The pressure is varied for Mg4GaCuO6 (P2/m). The aim is a volume per atom of 9.616 Å³, with a tolerance of 0.030 Å³. SevenNet 0.13.0 computes each run with SevenNet-l3i5. We can run the calculation at 0, 2, 4 and 8 GPa, and at no other setting.

The first run is at 8 GPa. It gives 9.387 Å³. The value so far is too low. We know that pressure lowers the volume per atom. The next setting is therefore 4 GPa. It gives 9.622 Å³.

This matches the target of 9.616 Å³ within the tolerance. The search ends after two runs. Between the runs, the value would be exactly 9.616 Å³ near 4.10 GPa.